## Search for a specified shear modulus in crystals of space group Pm-3m

The aim is to find, among 8 crystals of space group Pm-3m, one whose shear modulus equals 61.7 GPa within 3.0 GPa. Candidates are calculated one at a time with LDA, using VASP 6.6.1.

The formation energy of each candidate is known from earlier calculations and is listed below.

\begin{tabular}{lr}
\hline
candidate & formation energy (eV/atom) \\
\hline
Fe3RhN & -0.203 \\
Y4SeS3 & -2.173 \\
Sc3AuN & -1.348 \\
Ti3NiSi8 & -0.191 \\
Ti4C3N & -1.265 \\
ScHg3C & 0.835 \\
Al3RhN & -0.633 \\
MgZn3Se4 & -0.612 \\
\hline
\end{tabular}

For crystals of space group Pm-3m, earlier results indicate that the shear modulus is mostly lower where the formation energy is higher. This trend guides the search.

As the first candidate, Al3RhN has a shear modulus of 56.7 GPa.

This is below the target, so a crystal with a lower formation energy is next: Sc3AuN, with -1.348 eV/atom. It gives 60.9 GPa.

This matches the target of 61.7 GPa, so the search ends with this crystal.